**Screening crystals that contain aluminium by mean nearest-neighbour distance**

We look for a mean nearest-neighbour distance of 2.58 Å, within 0.03 Å, among 11 crystals that contain aluminium. One crystal is calculated at a time. The method is TPSS, and the program is VASP 6.6.1.

Each candidate has a known mean atomic mass. These values are listed here.

| candidate | mean atomic mass (u) |
|---|---|
| Ti3AlC (Pm-3m) | 36.5 |
| TiAlPtRu (P4mm) | 92.7 |
| Zr10AlSnPb6 (P-31m) | 127.8 |
| Al4Pt3Rh (R3) | 99.5 |
| Ba2TaAlO6 (P4/mmm) | 57.9 |
| YAlO3 (cubic perovskite) | 32.8 |
| AlGa3O6 (R3) | 33.2 |
| AlBN2 (R3m) | 16.5 |
| Al3Pt2 (P-3m1) | 94.2 |
| AlPS4 (I-4) | 31.0 |
| Al2Pd (antifluorite) | 53.5 |

Among crystals that contain aluminium, a higher mean atomic mass usually goes with a larger mean nearest-neighbour distance. The search uses this to pick the next candidate.

The search starts with Ti3AlC. The result is 2.26 Å. The last result is too low. A higher mean atomic mass should help, so Ba2TaAlO6 (57.9 u) is calculated. It gives 2.14 Å. Ba2TaAlO6 did not follow the tendency. Its result is further from the target. The mean atomic mass is not the whole story, and the search goes on. A higher mean atomic mass should raise the result. Candidate Al3Pt2 (94.2 u) gives 2.53 Å. From a straight line through the last two results, the mean atomic mass should be about 98.9 u. Al4Pt3Rh, with 99.5 u, is the nearest one left. It gives 2.57 Å. This crystal is the one that was searched for.